Screening crystals that contain aluminium for a target minimum direct gap

Among 9 crystals that contain aluminium, which one has a minimum direct gap equal to 1.5 eV, to within 0.1 eV? We answer this by calculating the minimum direct gap of candidates in turn, using LAK in VASP. It should be borne in mind that the atomic positions and cell shapes come from a prior relaxation with PBEsol.

The table lists the candidates together with their mean atomic masses, which are already known.

| candidate | mean atomic mass (u) |
|---|---|
| AlGaInSb3 (P3m1) | 96.1 |
| SrHfAl2O6 (P4/mmm) | 41.6 |
| Al2InN3 (Immm) | 35.1 |
| AlIn4As3P2 (C2) | 77.3 |
| Sc2AlInSe6 (R3) | 70.6 |
| Sc2AlN3 (C2/c) | 26.5 |
| La2YAl3O9 (Cmmm) | 39.4 |
| Y6AlGaN8 (P3m1) | 46.4 |
| Sc2AlN3 (Imm2) | 26.5 |

Among crystals that contain aluminium, a higher mean atomic mass has mostly gone with a smaller minimum direct gap in earlier results, and this guides which candidate to try.

For the first candidate, Sc2AlN3 (C2/c), we obtain a minimum direct gap of 2.2 eV. The result is above the target. The next candidate should have a higher mean atomic mass, and La2YAl3O9, at 39.4 u, gives 4.2 eV. The result for La2YAl3O9 moved away from the target, against the rule of thumb, so the mean atomic mass is not all that counts. The search goes on. To bring the value down, we move to AlGaInSb3, whose mean atomic mass of 96.1 u is higher. Its result is 0.4 eV. Drawing a straight line through the two most recent results, we expect the target near a mean atomic mass of 79.7 u. The closest remaining candidate is AlIn4As3P2, at 77.3 u, which yields 1.4 eV. This is the crystal that meets the target of 1.5 eV, and we stop after four runs.